The aim is to find, among 10 crystals of space group P1 that contain sulfur, one with a band gap of 2.573 eV to within 0.200 eV. Each candidate was calculated in turn with mBJ in VASP 6.6.1. The geometries used here come from an earlier relaxation with PBEsol. The candidates with their known mean atomic mass:

```
candidate,mean atomic mass (u)
Li4H4SeSO10,15.14
ZnBe2Cd3S6,51.08
Ge6TeSe3S2,72.03
ZrHfV2S8,52.34
Zn4Te2SeS,78.47
Cs4H4SeS3O16,34.53
AlGaIn2S6,51.87
Cs4H4Se3SO16,37.88
GeSnSe3S,76.72
GeSnSeS3,61.08
```

For crystals of space group P1 that contain sulfur, earlier results show that a higher mean atomic mass mostly goes with a smaller band gap. The choice of candidate follows this.

The first candidate is Li4H4SeSO10, with a band gap of 6.925 eV. Too high. A higher mean atomic mass should help, so AlGaIn2S6 (51.87 u) comes next, giving 2.520 eV. This is the crystal sought, so the search ends here.